Target: a volume per atom of 10.51 Å³ within 0.02 Å³ for SiC (wurtzite). Variable: uniaxial strain along z. Calculations: PBE, the unnamed code. Restriction: the setting is limited to 0, +0.6, +1.2, +1.8, +2.4 and +3 %.

First result, at +0.6 %, is 10.57 Å³. It is known that stretching a crystal usually gives it more volume. With the value too high, the search moves to 0 %, which gives 10.50 Å³. This is close enough to the target, and the search ends here after two runs.